The following runs, performed with r2SCAN in VASP, seek the pressure that brings the lattice parameter c of Sr2ZrHfO6 (P4/mmm) to 8.0429 Å, with a tolerance of 0.0100 Å. Calculations are available only at the following settings: 0, 4, 8 and 16 GPa.

A first calculation at 8 GPa returns 8.1420 Å. So far the result is too high. It is known that pressure usually shortens the lattice parameters. The search therefore moves to 16 GPa, which yields 8.0448 Å. This is close enough to the target of 8.0429 Å to satisfy the tolerance. The search therefore ends, having required two runs.